**A search among crystals with the rock-salt structure for a wanted value of Young's modulus**

Which of the 10 crystals with the rock-salt structure has a Young's modulus within 4.0 GPa of 75.3 GPa? I calculated the candidates in turn with PBE+D4, using CP2K 2026.2. The mean nearest-neighbour distance of each candidate is known from earlier calculations and is listed below.

```
candidate	mean nearest-neighbour distance (Å)
LaSb	3.242
GaP	2.549
LaBi	3.298
InP	2.741
CdSe	2.844
LaP	3.005
MgTe	2.971
LaAs	3.073
LaN	2.643
InN	2.344
```

Among crystals with the rock-salt structure, a larger mean nearest-neighbour distance has generally gone together with a lower Young's modulus in earlier results. The selection here is guided accordingly. Starting with CdSe, the result is 83.3 GPa. Since the result is above the target, I chose a crystal with a larger mean nearest-neighbour distance, namely MgTe (2.971 Å), which gave 88.1 GPa. The rule of thumb failed for MgTe, whose result lies further from the target. Clearly the mean nearest-neighbour distance is not the only influence. Since the result is above the target, I chose a crystal with a larger mean nearest-neighbour distance, namely LaAs (3.073 Å), which gave 109.2 GPa. For LaAs, the outcome departed from the target instead of approaching it, indicating that the mean nearest-neighbour distance is only a rough guide. Since the result is above the target, I chose a crystal with a larger mean nearest-neighbour distance, namely LaSb (3.242 Å), which gave 81.2 GPa. A linear estimate from the last two points places the target near a mean nearest-neighbour distance of 3.278 Å. The closest remaining candidate is LaBi, at 3.298 Å, which yielded 74.0 GPa. The result agrees with 75.3 GPa, which identifies this crystal as the one sought.